Worked example: choosing from crystals that contain tantalum by density of states near the Fermi level

Here we search 13 crystals that contain tantalum for a density of states near the Fermi level of 0.45 states/eV per atom, allowing 0.03 states/eV per atom either way. Every calculation is a PBE run in VASP, made for one candidate before moving on.

For each candidate the volume per atom has been calculated before, and the values are listed in the table.

```
candidate	structure	volume per atom (Å³)
Ta3NbC4	C2/m	11.240
TaVGe2	R-3m	17.140
Ta2NbC3	P-3m1	11.243
TiTaPb2O6	Pmm2	13.149
TaPb2SbO6	P4/mmm	14.718
TaMo2	Fmmm	16.525
Ca2TaBiO6	P4/mmm	15.240
Ta3AgW4	Pm	17.008
TaCo2Rh	P4/mmm	12.974
HfTa2VSi4	Pmm2	15.861
Ta2ZnGe	Pmmm	16.470
Ta3Ag	Cu3Au type	17.990
HfTaWC3	Imm2	11.310
```

Earlier results for crystals that contain tantalum show that those with a larger volume per atom mostly have a higher density of states near the Fermi level. We use this to guide the choice.

We begin with Ta3NbC4, and its density of states near the Fermi level is found to be 0.34 states/eV per atom.

The result is below the target. The next candidate should have a larger volume per atom, and HfTaWC3, at 11.310 Å³, gives 0.34 states/eV per atom.

Since the value is too low, we choose TiTaPb2O6, with a larger volume per atom of 13.149 Å³, and obtain 0.31 states/eV per atom.

This result for TiTaPb2O6 runs against the rule of thumb, showing that other things besides the volume per atom matter. The search continues. To bring the value up, we move to Ca2TaBiO6, whose volume per atom of 15.240 Å³ is larger. Its result is 0.10 states/eV per atom.

The result for Ca2TaBiO6 moved away from the target, against the rule of thumb, so the volume per atom is not all that counts. The search goes on. To bring the value up, we move to Ta3Ag, whose volume per atom of 17.990 Å³ is larger. Its result is 1.21 states/eV per atom.

The straight line through the last pair of results reaches the target at a volume per atom of about 16.107 Å³. We therefore take HfTa2VSi4, whose volume per atom is 15.861 Å³, and find 0.47 states/eV per atom.

This is the crystal that meets the target of 0.45 states/eV per atom, and we stop after six runs.